The question is at which share of I replaced by Cl the band gap of Ag5PS4I2 (Amm2) reaches 1.11 eV, within 0.02 eV. Calculations with PBEsol in the unnamed plane-wave code answer it. Only the settings 0, 25, 50, 75 and 100 % are available for runs.

Run one is at 25 %. It gives 0.97 eV. The value is too low. One run gives no direction. The second run, at 50 %, yields 1.11 eV. This value counts as a match for the target of 1.11 eV. The search ends here.